To identify which of 11 crystals of space group P4/mmm has a volume per atom of 22.71 Å³ within 0.70 Å³, we calculate the candidates one at a time with PBEsol in VASP 6.6.1.

The following table gives the mean atomic mass of each candidate, available before the search.

| candidate | mean atomic mass (u) |
|---|---|
| KZr2TiO6 | 36.54 |
| BaCaZr2O6 | 45.59 |
| Ba2LiScO4 | 48.82 |
| CsNa3 | 50.47 |
| CsScBrCl2 | 65.73 |
| Al7GaN8 | 23.17 |
| Sr2CrAgO4 | 49.89 |
| Mg14MnCuO16 | 22.34 |
| Mn6ZnGeC2 | 49.17 |
| LaMg2Mn | 60.61 |
| KN3 | 20.28 |

Among crystals of space group P4/mmm, a higher mean atomic mass mostly goes with a larger volume per atom in earlier results. We use this trend to choose the next candidate. The first candidate, Ba2LiScO4, gives 16.88 Å³. The value falls short of the target, and we choose LaMg2Mn, whose mean atomic mass is higher at 60.61 u. It gives 22.60 Å³. This crystal is the one sought, and the search ends.